The aim is to find the thickness of a film with (11-20) faces at which MgZn2CdS4 (P3m1) has a band gap of 3.20 eV, within 0.04 eV. The band gap is calculated with PBE in SIESTA 5.4.2. Only the settings 4, 6, 7.9 and 9.9 Å are accessible to the calculations.

A first calculation at 7.9 Å gives 2.62 eV.
Since the value is too low and its dependence on the setting is not yet known, a second run is made at 9.9 Å. It gives 2.46 eV.
The last step moved the value away from the target. The next run is at 6 Å, on the other side, and gives 2.73 eV.
The previous step went the right way but fell short. At 4 Å, further along, the result is 3.21 eV.
This meets the target of 3.20 eV within the tolerance, and the search is complete after four runs.